Among 14 crystals of space group P4/mmm that contain tin, we look for one with a bulk modulus of 163.67 GPa, within 4.00 GPa. Each candidate is calculated in turn with PET-OMat-S in UPET.

Earlier calculations give the mean nearest-neighbour distance of each candidate:

```
candidate     mean nearest-neighbour distance (Å)
InAg6Sn                                      3.00
CaZnSn2                                      3.26
CaCdSn2                                      3.33
GaSnTe2                                      3.09
TiVCo4Sn2                                    2.61
Y2ZnPdSn4                                    3.15
CsLaSn2S6                                    2.73
SnPbSe2                                      3.07
AuPd2Sn                                      2.88
Sn4Te2SeS                                    3.10
CaHgSn2                                      3.32
InPtSn                                       2.80
GeSnTeSe                                     3.00
Sn2Pb2TeSe2S                                 3.01
```

The choice of candidate follows a pattern seen earlier for crystals of space group P4/mmm that contain tin. Where the mean nearest-neighbour distance is larger, the bulk modulus is mostly lower.

Starting with CaZnSn2, we obtain a bulk modulus of 42.96 GPa. The last value is too low. A smaller mean nearest-neighbour distance points to TiVCo4Sn2, at 2.61 Å, which gives 166.24 GPa. Its value matches the target of 163.67 GPa within the tolerance, so this is the crystal the search looked for.